### Tuning the entropy at 298 K of YB2 (P6/mmm) by share of Y replaced by Mg

This section records a search for the share of Y replaced by Mg at which the entropy at 298 K of YB2 (P6/mmm) equals 11.3 J/(K·mol of atoms) to within 0.2 J/(K·mol of atoms). All runs used PBEsol in VASP. Calculations are possible at 0, 33.3, 66.7 and 100 % only, and at no other setting.

I started at 33.3 %, which gives 14.5 J/(K·mol of atoms). Since the result is too high and one run cannot show the direction, I ran a second calculation at 66.7 %. The result is 13.0 J/(K·mol of atoms). The change went the right way but fell short. Going further, to 100 %, gives 11.3 J/(K·mol of atoms). With this result the search is finished, after three runs in total.